Finding a crystal with a chosen effective electron mass among crystals that contain hafnium

We search 11 crystals that contain hafnium for one with an effective electron mass of 0.29 mₑ, allowing 0.02 mₑ either way. Each candidate is calculated on its own, with LDA in SIESTA 5.4.2.

The table below lists the minimum direct gap for each candidate, taken from earlier calculations.

| candidate | structure | minimum direct gap (eV) |
|---|---|---|
| CaHfAl2O6 | P4/mmm | 2.9 |
| HfSiC2 | P6_3mc | 1.0 |
| Zr2HfTiO8 | Pm | 3.6 |
| Hf2SiGeO8 | I-4 | 4.6 |
| HfSiSnO6 | P2 | 3.6 |
| Sr2ZrHfO6 | I4/m | 3.9 |
| MgHfF6 | R-3 | 7.5 |
| HfPtGe | half-Heusler | 1.7 |
| Ba2ZrHfO6 | Fm-3m | 3.3 |
| ZrHf2S6 | R-3 | 1.3 |
| HfSiO4 | P321 | 4.9 |

Here is a helpful pattern from earlier results: among crystals that contain hafnium, the minimum direct gap and the effective electron mass mostly rise together. So we let the minimum direct gap guide our choice. We begin with HfSiSnO6, and the result is 0.76 mₑ. To bring the value down, we go to a crystal with a smaller minimum direct gap: ZrHf2S6, at 1.3 eV. This gives 0.49 mₑ. That is too high, so next we try a crystal with a smaller minimum direct gap: HfSiC2, whose minimum direct gap is 1.0 eV. It gives 0.29 mₑ. This crystal meets the target of 0.29 mₑ, so no more candidates need to be checked. In total the search took three runs.